The target is a maximum zone-centre phonon frequency without LO shift of 567 cm⁻¹ for MgCdNF (P3m1), with a tolerance of 1 cm⁻¹. The setting varied is pressure, and each point is calculated with PBEsol in VASP 6.6.1. Only 0, 1.5, 3 and 6 GPa can be used as settings for the runs.

At 3 GPa, the first calculation yields 572 cm⁻¹. The value is above the target. To see the direction of change, the next run is at 6 GPa, which gives 581 cm⁻¹. The last two runs, joined by a straight line, point to about 1.3 GPa. At 1.5 GPa, the nearest setting available, the result is 567 cm⁻¹. That matches the target of 567 cm⁻¹ within the tolerance, and the search stops here.